This entry looks for the biaxial strain in its plane at which Nb2VMo3S12 (single layer) has a density of states near the Fermi level of 0.53 states/eV per atom, within 0.01 states/eV per atom. The runs use PBEsol in VASP. All calculations start from structures that had been relaxed with PBE. Only -3, -1.5, 0, +1.5 and +3 % can be used as settings.

The first calculation is done at 0 %. It gives 0.49 states/eV per atom. Too low. A single run cannot show the direction, so +3 % is tried next. It gives 0.43 states/eV per atom. The next setting comes from a straight line through the last two runs, which gives about -2.0 %. The nearest available choice is -1.5 %. The run there gives 0.53 states/eV per atom. This is within the tolerance of the target. The search ends.

The table below lists every run in chronological order.

| strain (%) | DOS within 0.2 eV of the Fermi level (states/eV per atom) |
|---|---|
| 0 | 0.49 |
| 3 | 0.43 |
| -1.5 | 0.53 |